This memo sets out a search for the pressure giving Hf3TiO8 (P-4m2) a mean nearest-neighbour distance of 2.0220 Å within 0.0004 Å, using PBE calculations in Quantum ESPRESSO 7.5. The settings that can be calculated are 0, 4, 8, 12 and 16 GPa. Values in between cannot be run.

The first run, at 0 GPa, gives 2.0308 Å. Because pressure usually brings the atoms closer together, a value that is too high points towards 8 GPa. That setting is run next and yields 2.0267 Å. A straight line through the last two runs reaches the target at about 17.2 GPa. The nearest available setting is 16 GPa, which gives 2.0221 Å. The result is within tolerance of the target of 2.0220 Å, and the search closes here.